Finding the biaxial strain in the (001) plane that gives Hg5Te3Se2 (R3m) a target volume per atom

We run the unnamed code with PBE at several values of the biaxial strain in the (001) plane until the volume per atom of Hg5Te3Se2 (R3m) lies within 0.06 Å³ of 35.21 Å³. The setup permits runs at 0, +1, +2 and +3 %. No intermediate or further settings enter the calculation.

We start at 0 % and obtain 34.33 Å³. So far the value is too low. We know that stretching a crystal usually gives it more volume. The next run therefore uses +1 % and returns 34.76 Å³. From a linear estimate through the last two points, the target lies at about +2.0 %. At the nearest setting, +2 %, we find 35.20 Å³. That meets the tolerance, so no further run is needed.